# Screening films that contain magnesium for a given maximum atomic spin moment

Which of 10 films that contain magnesium has a maximum atomic spin moment of 3.70 μB, within 0.10 μB? We answer this by calculating the maximum atomic spin moment of one candidate after another with PBE in VASP.

For each candidate, the density of states near the Fermi level from earlier calculations is given below.

\begin{tabular}{lrrr}
\hline
candidate & crystal structure & film & DOS within 0.2 eV of the Fermi level (states/eV per atom) \\
\hline
MgMn2Ir(100) & Ama2 & 6.7 Å & 1.010 \\
MgCu2O3(010) & Pmmn & 14.3 Å & 0.388 \\
MgMnGe(100) & P4/nmm & 5.8 Å & 0.686 \\
Mg5Ni2O7(110) & – & 10 Å, Ni at the surface & 0.258 \\
MgNiO2(001) & – & 8 Å, Mg at the surface & 0.130 \\
MgFeB4(11-20) & P6/mmm & 9.0 Å & 0.432 \\
Mg2MnB6(001) & C2/m & 12.4 Å & 0.292 \\
Mg3Zn2Cu3O8(100) & – & 8 Å, Cu at the surface & 0.374 \\
Mg7Ni2O9(110) & – & 14 Å, Ni at the surface & 0.199 \\
Mg3Ni2O5(0001) & – & 11 Å, Ni at the surface & 0.374 \\
\hline
\end{tabular}

The choice of candidates follows a trend from earlier results for films that contain magnesium: a higher density of states near the Fermi level mostly comes with a larger maximum atomic spin moment.

We start with MgMnGe(100), which gives 3.08 μB. Since the result falls short of the target, the next candidate has a higher density of states near the Fermi level. This is MgMn2Ir(100) (1.010 states/eV per atom), which gives 3.75 μB. It is the crystal that was looked for, and the search ends here.